This section searches 8 films that contain oxygen for one with an ionisation energy of 7.498 eV, to within 0.080 eV. Candidates are calculated one at a time with r2SCAN in the unnamed plane-wave code. Earlier calculations provide the mean nearest-neighbour distance of each candidate, and the table below summarises them.

| candidate | crystal structure | film | mean nearest-neighbour distance (Å) |
|---|---|---|---|
| PaYO4(110) | I4_1/amd | 3.8 Å | 2.1475 |
| KBrO3(11-20) | R3m | 17.8 Å | 1.8876 |
| SiGeO4(001) | P2_1/c | 9.4 Å | 1.7196 |
| LaTaO4(010) | C2/c | 17.1 Å | 1.9645 |
| BaZrO3(100) | I4/mcm | 11.9 Å | 2.1605 |
| Ag2SeO4(001) | Fddd | 6.3 Å | 1.8655 |
| ThSO(100) | P4/nmm | 9.8 Å | 2.5106 |
| Ba2Sr2P2O(100) | I4/mmm | 12.1 Å | 2.7658 |

Earlier results suggest a useful rule for films that contain oxygen: where the mean nearest-neighbour distance is larger, the ionisation energy is mostly lower. The search followed this rule in choosing candidates.

1. As a starting point, Ag2SeO4(001) is calculated, giving an ionisation energy of 6.864 eV.
2. Since the result lies below the target, the next candidate should have a smaller mean nearest-neighbour distance. This is SiGeO4(001), with 1.7196 Å, and its calculation gives 7.447 eV.

At 7.447 eV, SiGeO4(001) falls within the tolerance, and it is taken as the answer. In all, two runs were needed.